## Pressure as a route to a target band gap in Li2S (antifluorite)

For Li2S (antifluorite), we seek the pressure at which the band gap comes to 4.60 eV within 0.02 eV, using G0W0@PBE calculations in VASP. Structural relaxation preceded these calculations and used PBEsol. Calculations are available only at 0, 5, 10, 15 and 20 GPa, so the answer must be chosen from these settings.

A first calculation at 0 GPa yields 5.00 eV. The opening run, at the outermost setting, returned a value that is too high. The remaining candidates all lie on one side of it, so 10 GPa follows, with a result of 4.80 eV. A straight line through the two latest results gives about 20.0 GPa for the target. The nearest available setting, 20 GPa, yields 4.60 eV. This agrees with the target of 4.60 eV within the tolerance, so the search ends after three runs.